## Maximum zone-centre phonon frequency without LO shift of Ba2ZrTiO6 (Fm-3m) against biaxial strain in the (001) plane, aiming for a target value

For Ba2ZrTiO6 (Fm-3m), at which biaxial strain in the (001) plane does the maximum zone-centre phonon frequency without LO shift come to 766 cm⁻¹ within 1 cm⁻¹? This is settled by PBEsol calculations in VASP. Worth bearing in mind that runs are limited to 0, +0.5, +1 and +1.5 %.

First run at 0 %: 778 cm⁻¹. As the opening run used the end-most setting and the result was too high, the search can only go one way from here. +1 % gave 766 cm⁻¹. Inside the tolerance, so no further runs are needed. Two runs in all.